We want to find which of 17 films with (10-10) faces has a surface energy of 0.596 J/m², within 0.100 J/m². We calculate the surface energy for one candidate at a time with PET-OMAD-S in UPET 0.3.1. The following table shows the mean nearest-neighbour distance of the candidates, which earlier calculations provide.

| candidate | crystal structure | film | mean nearest-neighbour distance (Å) |
|---|---|---|---|
| WN(10-10) | wurtzite | 7.6 Å | 1.9812 |
| In6Sb5P(10-10) | P-3m1 | 3.7 Å | 2.8984 |
| Al5GaN6(10-10) | P31m | 9.4 Å | 1.8495 |
| Nb2SiN3(10-10) | P-3m1 | 5.0 Å | 1.9127 |
| YMgGa(10-10) | P-62m | 12.3 Å | 2.8342 |
| RhTe2(10-10) | CdI2 type | 16.9 Å | 2.6132 |
| CuCl(10-10) | wurtzite | 9.7 Å | 2.2397 |
| ZrHf2C3(10-10) | P-3m1 | 8.5 Å | 2.1851 |
| K(10-10) | P6_3/mmc | 4.1 Å | 4.5424 |
| ZrMo2N3(10-10) | P6_322 | 8.7 Å | 2.1100 |
| ScInN2(10-10) | R-3m | 5.6 Å | 2.0791 |
| CuAu5Sn6(10-10) | P-3m1 | 11.2 Å | 2.7251 |
| KTlCl2(10-10) | P-3m1 | 3.7 Å | 2.9797 |
| MgZrN2(10-10) | R-3m | 5.6 Å | 2.0078 |
| Zn3Se2S(10-10) | P6_3mc | 3.4 Å | 2.3032 |
| W2Mo(10-10) | CdI2 type | 3.9 Å | 2.4846 |
| LiAuSn2(10-10) | P-3m1 | 3.7 Å | 2.6896 |

To choose the next candidate, I rely on earlier results for films with (10-10) faces: those with a larger mean nearest-neighbour distance mostly have a lower surface energy. The search opens with RhTe2(10-10), which gives 0.801 J/m². To bring the result down, we look for a crystal with a larger mean nearest-neighbour distance. CuAu5Sn6(10-10), at 2.7251 Å, gives 0.690 J/m². At 0.690 J/m², CuAu5Sn6(10-10) matches the target of 0.596 J/m² within the tolerance. In all, we make two runs.